Biaxial strain in the (001) plane and the mean nearest-neighbour distance of ZrHfO4 (P2_1/c)

At which biaxial strain in the (001) plane does the mean nearest-neighbour distance of ZrHfO4 (P2_1/c) reach 2.1005 Å, within 0.0010 Å? Calculations with CHGNet 0.3.0 in the chgnet package answer this. Only the settings -3, -1.5, 0, +1.5 and +3 % are available for runs.

We start at +3 %. The result is 2.1050 Å.

The value so far is too high. It is known that stretching a crystal usually moves its atoms apart. The next run therefore used 0 % and gave 2.1008 Å. This matches the target within the tolerance, so the search ends after two runs.